The question considered is which biaxial strain in the (0001) plane brings the mean nearest-neighbour distance of Na3BrCl2 (P-6m2) to 2.9068 Å, with a tolerance of 0.0040 Å. It is answered by PW91 calculations in SIESTA. Calculations are available only at the following settings: -3, -1.5, 0, +1.5 and +3 %.

A first calculation at 0 % gives 2.8873 Å. As stretching a crystal usually moves its atoms apart, and the value obtained so far was too low, the search continued with +1.5 %. The result was 2.9080 Å. This value lies within the tolerance of the target, and the search stops after two runs.